For SiGeN2O (P2_1), which share of N replaced by S brings the maximum gap near the Fermi level to 3.752 eV, within 0.100 eV? We calculate it with PBEsol, using VASP 6.6.1. Any run has to use one of 0, 8.33, 12.5 and 25 %. Settings in between are not available.

Run one, at 25 %: 1.105 eV. The first run used a setting at the end of the range. Its result was too low. Only settings on one side remain. The next run uses 12.5 %. It gives 1.605 eV. We moved toward the target but not far enough. The next run, at 8.33 %, gives 1.904 eV. Right direction, too short a step. At 0 %, further on, we get 3.780 eV. That is inside the tolerance. No further runs are needed. Exactly 3.752 eV lies, by interpolation, at about 0.12 %.

The table below lists every run described above, in the order they were made.

```
share replaced (%)  max. gap near the Fermi level (eV)
25                                               1.105
12.5                                             1.605
8.33                                             1.904
0                                                3.780
```